# Finding the biaxial strain in the (100) plane that gives AlWMo2 (P2/m) the wanted volume per atom

This entry searches for the biaxial strain in the (100) plane at which the volume per atom of AlWMo2 (P2/m) is 15.169 Å³, allowing 0.030 Å³. PBEsol calculations in SIESTA 5.4.2 supply the values. For reference, the settings that can be run are -1.6, -0.8, 0, +0.8 and +1.6 %. Values in between cannot be computed directly.

At 0 % the result is 15.321 Å³. So far the result is too high. It is known that stretching a crystal usually gives it more volume. That points to -1.6 % as the next setting, and it gives 15.030 Å³.

A straight line through the last two runs reaches the target at about -0.84 %. The nearest available setting is -0.8 %, which gives 15.173 Å³. This lies within the tolerance of the target, so the search ends here.